Sought among 16 crystals that contain sodium: a formation energy of −1.0351 eV/atom, within 0.1000 eV/atom. Candidates are calculated one at a time with r2SCAN in VASP.

Known mean nearest-neighbour distances of the candidates, taken from earlier calculations, are listed below.

\begin{tabular}{lrr}
\hline
candidate & structure & mean nearest-neighbour distance (Å) \\
\hline
NaMgBi & P4/nmm & 3.05 \\
Na4SrCS & P-6m2 & 2.70 \\
Na2V3TeS6 & P-62m & 2.45 \\
Na3AsSe3 & R3c & 2.63 \\
Na3YCl6 & P2\_1/c & 2.67 \\
Na3ScF6 & Fm-3m & 2.20 \\
NaLiTa2O6 & Amm2 & 1.97 \\
K5NaSb2 & P3m1 & 3.41 \\
NaAu4Sb2 & R-3m & 2.82 \\
NaAuTe4 & P2/c & 2.76 \\
NaHf2BiO6 & P4mm & 2.10 \\
Na2TiCrO6 & P4/mmm & 2.00 \\
Na2Bi2S3O & Imm2 & 2.60 \\
Na3AgO & Pm-3m & 2.48 \\
K3NaW2O6 & P-3 & 2.09 \\
NaPb5 & P-42\_1m & 3.09 \\
\hline
\end{tabular}

Among crystals that contain sodium, those with a larger mean nearest-neighbour distance have mostly had a higher formation energy in earlier results, which guides the search.

The first candidate, NaMgBi, gives −0.5343 eV/atom. The value is above the target, so the next candidate has a smaller mean nearest-neighbour distance. This is NaAuTe4 (2.76 Å), which gives −0.3251 eV/atom. Contrary to the rule of thumb, NaAuTe4 moved the result away from the target. Something besides mean nearest-neighbour distance matters here. The search goes on. With the result above the target, Na3AgO is selected next for its smaller mean nearest-neighbour distance of 2.48 Å. This yields −0.7484 eV/atom. The last two results, joined linearly, point to a mean nearest-neighbour distance of about 2.29 Å. Of those left, Na3ScF6 is closest (2.20 Å). Result −3.4200 eV/atom. A straight line through the last two results gives a mean nearest-neighbour distance of about 2.45 Å. The nearest candidate left, Na2V3TeS6 with 2.45 Å, gives −1.1049 eV/atom. Match found after five runs: this crystal meets −1.0351 eV/atom within tolerance.